Among 13 crystals that contain antimony, one was sought whose minimum direct gap came to 0.63 eV, to within 0.05 eV. The candidates were calculated one by one with PBEsol, using the unnamed code. The formation energy of each candidate was known from earlier calculations and is listed in the following table.

```
candidate,formation energy (eV/atom)
KSbS2 (C2/c),-0.7553
Mg2Sb3AsO12 (Cmm2),-1.7488
Ba8Sb4H2O (I4/mmm),-1.2262
FeSbI (Pmn2_1),-0.0814
Al2B4Sb2As3P (Cm),0.0837
CrSbO3 (R3c),-1.5579
Al3GaSb2AsP (Pm),-0.2568
Li3SbO4 (I4/mmm),-1.8498
Al2In3Sb5 (I-4m2),-0.0764
Cs2BiSbTe4 (C2/m),-0.5666
AlGa3Sb4 (R3m),-0.1212
NaSb (P2_1/c),-0.3141
Al5InSb6 (Pmm2),-0.1081
```

The selection was guided by earlier results for crystals that contain antimony, in which the minimum direct gap was mostly smaller where the formation energy was higher.

Starting with AlGa3Sb4, the calculation gave 0.18 eV. The result fell short of the target, and a candidate with a lower formation energy was chosen, Cs2BiSbTe4 at -0.5666 eV/atom. This gave 1.23 eV. By a linear estimate through the last two results, the target lay at a formation energy of about -0.3121 eV/atom. Of those not yet calculated, NaSb, at -0.3141 eV/atom, came closest. It gave 0.60 eV. It was thus the crystal that had been looked for, with a result matching the target of 0.63 eV.